This section concerns the strain along [001] under uniaxial stress needed for the band gap of ZnCd3Te2Se2 (Cm) to reach 0.403 eV, within a tolerance of 0.005 eV. I ran PBEsol calculations in GPAW at successive settings. The crystal structures were relaxed beforehand with r2SCAN. Calculations can be carried out only at the following settings: -3, -2, -1 and 0 %.

My first run used 0 % and gave a value of 0.368 eV.

My first run, at an end of the range of settings, fell short of the target. With every remaining setting on one side of it, I continued with −1 % and obtained 0.404 eV.

This lies within the tolerance around the target of 0.403 eV, so I ended the search after two runs.